Among 14 crystals that contain vanadium, we look for one with a density of 8.3 g/cm³, within 0.1 g/cm³. Each candidate is calculated in turn with PBE+D3(BJ) in GPAW.

The mean atomic mass of each candidate is already known and listed below.

```
candidate,mean atomic mass (u)
VW3SeS7 (P3m1),75.49
Ti3V2Se8S2 (P3m1),62.76
TaVTe4 (P2/m),123.72
VSbAs2I2 (P-6m2),96.06
LuVAs2Cl2 (Pm),74.44
Hf3VSe4S4 (P-3m1),85.88
VTlP2Br2 (P-6m2),79.51
VW2MoS8 (P3m1),64.25
ScVTe10 (Amm2),114.32
TaV2MoS8 (P-6m2),52.94
TaVWMoO11 (R3m),45.84
VSe2 (P6_3/mmc),69.63
TaVSe4 (P-6m2),91.30
VBiS4 (P-6m2),64.69
```

Earlier results for crystals that contain vanadium show that those with a higher mean atomic mass mostly have a higher density. This guides the choice among the candidates.

For TaVWMoO11, calculated first, the result is 5.1 g/cm³.

The last value is too low. A higher mean atomic mass points to ScVTe10, at 114.32 u, which gives 6.2 g/cm³.

Too low. The next candidate should have a higher mean atomic mass, so we take TaVTe4 (123.72 u). Its result is 8.3 g/cm³.

This crystal is therefore the one sought, and the search ends after three runs.